**A search among crystals of three elements for a chosen mean nearest-neighbour distance**

Calculations with optB88-vdW in CP2K were made, one candidate at a time, to find which of 12 crystals of three elements reached a mean nearest-neighbour distance of 2.6218 Å, within 0.0300 Å.

The search made use of the mean atomic mass, known for every candidate, as listed in the following table.

<table>
<tr><th>candidate</th><th>mean atomic mass (u)</th></tr>
<tr><td>AlAsN2 (P3m1)</td><td>32.48</td></tr>
<tr><td>ZrTiC2 (Pmmn)</td><td>40.78</td></tr>
<tr><td>RbBiS2 (R-3m)</td><td>89.64</td></tr>
<tr><td>Au2PbSb2 (Cmcm)</td><td>168.93</td></tr>
<tr><td>TaWSe4 (P-6m2)</td><td>113.45</td></tr>
<tr><td>ScB3N4 (Imm2)</td><td>16.68</td></tr>
<tr><td>Sn5Se7S3 (P3m1)</td><td>82.84</td></tr>
<tr><td>Ga7Sb2P5 (R3m)</td><td>63.32</td></tr>
<tr><td>WSnS4 (P-6m2)</td><td>71.80</td></tr>
<tr><td>WMo3Te8 (Imm2)</td><td>124.37</td></tr>
<tr><td>Hf5GeN8 (Pm)</td><td>76.94</td></tr>
<tr><td>K3LiF4 (Pm-3m)</td><td>25.03</td></tr>
</table>

Previous results for crystals of three elements indicated that the mean atomic mass and the mean nearest-neighbour distance mostly rose together, with a higher mean atomic mass usually meaning a larger mean nearest-neighbour distance. This informed the selection.

Starting with AlAsN2, the mean nearest-neighbour distance was found to be 1.9377 Å. This was too low, so a crystal with a higher mean atomic mass was tried next: TaWSe4, with a mean atomic mass of 113.45 u. It gave 2.5909 Å. A straight line through the last two results placed the target at a mean atomic mass of about 117.28 u. Of the remaining candidates, WMo3Te8 came nearest, with 124.37 u, and gave 2.7688 Å. The search ended without a match. Based on the results and the rule that guided the search, the wanted crystal should have had a mean atomic mass between 113.45 u and 124.37 u, but none of the untried candidates fell in that range. The closest result was that of TaWSe4, at 2.5909 Å.